**Finding the biaxial strain in the (0001) plane that gives SiC (R3m) the wanted mean nearest-neighbour distance**

Using LAMMPS with MEAM, I searched for the biaxial strain in the (0001) plane at which the mean nearest-neighbour distance of SiC (R3m) comes to 1.8922 Å, within 0.0005 Å. The settings we could run are 0, +1, +2 and +3 %. Nothing in between was computed.

At 0 % the result is 1.8860 Å. Stretching a crystal usually moves its atoms apart. Given that the value is too low, +2 % is the sensible next setting, and it gives 1.8935 Å. Target is somewhere between 0 % and +2 %. Next run at +1 %: 1.8919 Å. This one is inside the tolerance, and the search ends with three runs. If one wanted exactly 1.8922 Å, interpolation points to about +1.19 %.